**Finding the strain along [0001] under uniaxial stress that gives Al5Cu (P-3m1) a chosen maximum zone-centre phonon frequency without LO shift**

Our task concerns Al5Cu (P-3m1). We look for the strain along [0001] under uniaxial stress at which its maximum zone-centre phonon frequency without LO shift is 303 cm⁻¹, within 1 cm⁻¹. The calculations use EAM and run in LAMMPS 22 Jul 2025. Only the following settings can be chosen for a run: -4.5, -3, -1.5 and 0 %.

Our starting point is 0 %. There the calculation gives 283 cm⁻¹. A result that is too low at the outermost setting leaves only one direction open. The subsequent run therefore used -1.5 %, for which the value was 294 cm⁻¹.

From the last two runs, a linear estimate gives about -2.7 %. The nearest available setting is -3 %. It yields 303 cm⁻¹. This value lies within the tolerance. The search ends after three runs.